The question for TeO2 (P4_12_12) is at which strain along [110] under uniaxial stress its density reaches 6.038 g/cm³, within 0.009 g/cm³. We answer it with r2SCAN calculations in VASP. For this study, runs are limited to -3.6, -2.4, -1.2 and 0 %, with nothing in between.

The first run, at 0 %, gives 5.917 g/cm³. So far the result is too low. We know that stretching a crystal usually lowers its density, so that points to −1.2 % as the next setting. It gives 5.974 g/cm³. A straight line through the last two runs reaches the target at about −2.5 %. The nearest available setting is −2.4 %, which gives 6.037 g/cm³. Close enough to the target of 6.038 g/cm³, so we are done after three runs.